Which of 10 crystals of space group Fm-3m reaches a net spin moment per atom of 0.55 μB, within 0.02 μB? To answer this, the net spin moment per atom is calculated with PBEsol in SIESTA, one candidate after another. The crystal structures used in these calculations had previously been relaxed with PBE. For each of the candidates, the density of states near the Fermi level is known from previous calculations, as summarised in the table that follows.

```
candidate  DOS within 0.2 eV of the Fermi level (states/eV per atom)
K2NiAgF6                                                        0.19
Sr2MgReO6                                                       0.39
Ni3Pd                                                           1.78
Sr2FeOsO6                                                       0.64
Ni3Pt                                                           1.85
Mn3Al                                                           1.45
AlFe3                                                           0.91
K2CoAgF6                                                        0.98
K2MnAgF6                                                        0.22
La2CoSnO6                                                       0.60
```

The choice of candidates is guided by earlier results for crystals of space group Fm-3m, in which the net spin moment per atom is mostly larger where the density of states near the Fermi level is higher.

The search opens with Mn3Al, for which the net spin moment per atom comes to 0.60 μB.

The result is too high, so a candidate with a lower density of states near the Fermi level is needed, and AlFe3, at 0.91 states/eV per atom, gives 1.54 μB.

With AlFe3, the result moves away from the target rather than towards it, indicating that the density of states near the Fermi level is not the whole story. The search continues with the remaining candidates. Because the value exceeds the target, K2MnAgF6 is tried next, since its density of states near the Fermi level of 0.22 states/eV per atom is lower. It returns 0.40 μB.

A straight line through the last two results puts the target at a density of states near the Fermi level of about 0.31 states/eV per atom. Among the remaining candidates, Sr2MgReO6 comes nearest, with 0.39 states/eV per atom, and it gives 0.09 μB.

Contrary to what the rule of thumb suggests, the value for Sr2MgReO6 lies further from the target, and the density of states near the Fermi level clearly does not account for everything. The search proceeds nonetheless. Because the value is below the target, Sr2FeOsO6 is tried next, since its density of states near the Fermi level of 0.64 states/eV per atom is higher. It returns 0.54 μB.

This time the result, 0.54 μB for Sr2FeOsO6, meets the target, and five runs were needed in all.